# Finding the pressure at which GaBAs2 (R3m) reaches a given minimum direct gap

Consider GaBAs2 (R3m). Calculations with LDA in SIESTA are used to find the pressure at which its minimum direct gap equals 0.70 eV, to within 0.02 eV. Runs are available only at 0, 3, 6 and 12 GPa, and no intermediate settings may be used.

A first calculation at 12 GPa yields 0.92 eV. The first run sat at the very edge of the available settings, and its value came out too high. That leaves only one direction in which to move, so the next run uses 6 GPa. The result is 0.76 eV. From a linear estimate through the last two runs, the target should lie near 3.7 GPa. The closest setting on offer is 3 GPa, which gives 0.66 eV. The search therefore ends without a setting that satisfies the tolerance. Between the neighbouring settings 3 GPa and 6 GPa the result passes through the target of 0.70 eV, but neither run lands close enough to it. The best we can offer is 3 GPa, with 0.66 eV. Interpolating linearly between the two results, we would expect to reach the target at about 4.2 GPa.